Our target is a density of 7.80 g/cm³ for Mo4Te7Se (P3m1), within 0.02 g/cm³. We vary the biaxial strain in the (0001) plane and calculate each setting with rev-vdW-DF2 in Quantum ESPRESSO. At present the workflow accepts just the settings -3.6, -2.4, -1.2 and 0 %.

The first result is 7.52 g/cm³, at 0 %.

The last run leaves the value too low. It is known that stretching a crystal usually lowers its density. Accordingly, the next run takes −2.4 %, giving 7.79 g/cm³.

The result matches 7.80 g/cm³ within the tolerance, and the search stops after two runs.